The aim is to find, among 12 crystals that contain gallium, one with an effective electron mass of 0.124 mₑ ± 0.010 mₑ. Candidates are calculated one by one with PBEsol in GPAW 26.7.0. Earlier calculations give the band gap for each candidate. These values are listed below.

```json
[
  {"candidate": "AlGa3Ag4Te4Se4", "structure": "C2", "band gap (eV)": 0.402},
  {"candidate": "Ga2AgAuS4", "structure": "I-4", "band gap (eV)": 0.311},
  {"candidate": "SrCa2Ga3Ge3H3", "structure": "R3", "band gap (eV)": 0.350},
  {"candidate": "SrLi3GaTe4", "structure": "P-43m", "band gap (eV)": 0.809},
  {"candidate": "Al5GaN6", "structure": "P31m", "band gap (eV)": 3.620},
  {"candidate": "Ga2HgS4", "structure": "P1", "band gap (eV)": 0.983},
  {"candidate": "Cs2NaGaCl6", "structure": "R-3m", "band gap (eV)": 3.221},
  {"candidate": "Al2Ga2SbAs3", "structure": "Fmm2", "band gap (eV)": 0.595},
  {"candidate": "LiGaS2", "structure": "Pmn2_1", "band gap (eV)": 1.442},
  {"candidate": "Al2Ga2SbAs3", "structure": "Pmm2", "band gap (eV)": 0.408},
  {"candidate": "LiGaSeS", "structure": "I2_12_12_1", "band gap (eV)": 2.478},
  {"candidate": "ScAlGaInO6", "structure": "R3", "band gap (eV)": 3.061}
]
```

In earlier results for crystals that contain gallium, band gap and effective electron mass mostly rise together. We pick candidates with this in mind.

First candidate: LiGaSeS. Result: 0.275 mₑ. Too high. Next is LiGaS2, whose band gap is smaller at 1.442 eV. The result is 0.300 mₑ. This goes against the rule of thumb: LiGaS2 moved the value away from the target. So the band gap alone does not decide it. We continue. To bring the value down, a crystal with a smaller band gap is chosen. This is Ga2AgAuS4 (0.311 eV), which gives 0.069 mₑ. From a straight line through the last two points, the target lies near a band gap of 0.580 eV. We take Al2Ga2SbAs3 (Fmm2), at 0.595 eV, and get 0.129 mₑ. This is the crystal sought. The search ends after four runs.